**Reaching a target volume per atom for Si5Ge3C4 (Pm) by varying the share of Ge replaced by Sn**

To find the share of Ge replaced by Sn for which the volume per atom of Si5Ge3C4 (Pm) equals 16.41 Å³ within 0.10 Å³, we run a series of PBE calculations in VASP 6.6.1. Runs can be carried out at 0, 33.3, 66.7 and 100 % but not in between or beyond these settings.

Our first run is at 33.3 % and gives 14.31 Å³. The result lies below the target. To learn which way to go, we add a run at 66.7 %, which gives 15.21 Å³.

That moved toward the target without reaching it, so the next run goes further, to 100 %, and gives 16.40 Å³. This meets the tolerance, and the search ends here, having taken three runs in total.